**Search among films that contain aluminium for a crystal with a given band gap**

Using VASP with PBEsol, I determine which of 13 films that contain aluminium has a band gap of 2.635 eV, to within 0.100 eV, by calculating one candidate after another.

Before starting, I collect the known mean nearest-neighbour distance of each candidate from earlier calculations in a table.

| candidate | crystal structure | film | mean nearest-neighbour distance (Å) |
|---|---|---|---|
| ScAl3N4(11-20) | P3m1 | 6.4 Å | 1.86 |
| Sc2AlN3(100) | C2/m | 13.8 Å | 2.07 |
| Al3InO6(100) | – | 12 Å, In at the surface | 1.80 |
| Al2BiAs(11-20) | P3m1 | 6.4 Å | 2.52 |
| Al3Ga2As3P2(100) | Imm2 | 4.0 Å | 2.35 |
| Al2GaN3(100) | Cmc2_1 | 9.4 Å | 1.85 |
| Al3Cu2Ag(100) | C2 | 6.8 Å | 2.61 |
| AlNi(110) | – | 8 Å, Al at the surface | 2.43 |
| AlInAu(001) | – | 9 Å, In at the surface | 2.78 |
| LaAlTe3(100) | I-4m2 | 6.6 Å | 2.75 |
| AlInO3(11-20) | R3m | 4.9 Å | 1.87 |
| Al5InSeC3S2(10-10) | – | 10 Å, In at the surface | 2.05 |
| AlCo3(001) | – | 8 Å, Al at the surface | 2.42 |

Guide for the search: among films that contain aluminium, earlier results show that a larger mean nearest-neighbour distance mostly comes with a smaller band gap. I start with Sc2AlN3(100). Its band gap comes out as 0.549 eV. Too low. The next candidate has a smaller mean nearest-neighbour distance: Al3InO6(100) (1.80 Å). The result is 3.120 eV. I estimate with a straight line through the last two results that the target lies at a mean nearest-neighbour distance of about 1.85 Å. The nearest remaining candidate, Al2GaN3(100) (1.85 Å), gives 2.648 eV. This crystal is the one I was looking for, so the search ends here.